Using VASP with PBEsol, we change the biaxial strain in the (0001) plane for Co4Si3Ge (R3) until its strain normal to the plane lies within 0.070 % of -0.504 %. Only -1, -0.5, +0.5 and +1 % are available as settings for the runs.

The first run, at -0.5 %, gives 0.396 %.
So far the result is too high, and a crystal that is stretched in a plane usually gets thinner across it. The search therefore moves to +0.5 % and obtains -0.372 %.
The change helped but was not enough. At +1 %, further along, the result is -0.736 %.
Neither +0.5 % nor +1 %, two neighbouring settings, gives a result within the tolerance, although -0.504 % lies between their results. +0.5 % comes closest with -0.372 %. The interpolated setting is about +0.68 %.